The question is at which biaxial strain in the (0001) plane the minimum direct gap of BN (P-6m2) reaches 6.045 eV, within 0.010 eV. I answer it with HSE06@PBE calculations in GPAW. All structures used here had first been relaxed with rev-vdW-DF2. The protocol allows runs at -2.4, -1.6, -0.8 and 0 % and at no other settings.

I begin with a run at 0 % and obtain 5.832 eV.

Because the starting setting was already at the edge of the range and its result was too low, the search can only move in one direction. I take -0.8 % and obtain 5.901 eV.

From a straight line through the last two results, I expect the target near -2.47 %. At -2.4 %, the nearest setting I can use, the result is 6.039 eV.

This is close enough to 6.045 eV, so no further run is needed.